# A target Debye temperature among crystals of two elements

We want to find, among 10 crystals of two elements, a crystal whose Debye temperature is 448.33 K, allowing 20.00 K. The Debye temperature is calculated for one candidate after another with MACE-MPA-0 in MACE 0.3.16.

For each candidate the mean nearest-neighbour distance is known from earlier calculations, and the values are as follows.

```
candidate           mean nearest-neighbour distance (Å)
SnO2 (Pbca)                                        2.07
Al2Co (P4/mmm)                                     2.43
Al3Fe (Cu3Au type)                                 2.70
FeCu (I4_1/amd)                                    2.55
AlRu (CsCl type)                                   2.61
TiC (zinc blende)                                  2.04
GaFe5 (Cmmm)                                       2.49
YHg (CsCl type)                                    3.23
YNi3 (Cu3Au type)                                  2.74
AgBi3 (Cu3Au type)                                 3.45
```

In earlier results for crystals of two elements, the mean nearest-neighbour distance and the Debye temperature mostly move in opposite directions: a larger mean nearest-neighbour distance tends to come with a lower Debye temperature. This informs which candidate we take. The search begins with YHg, whose Debye temperature turns out to be 180.16 K. The result falls short of the target. Next comes GaFe5, with a smaller mean nearest-neighbour distance of 2.49 Å, and it gives 448.46 K. This crystal satisfies the requirement, and we can stop after two runs.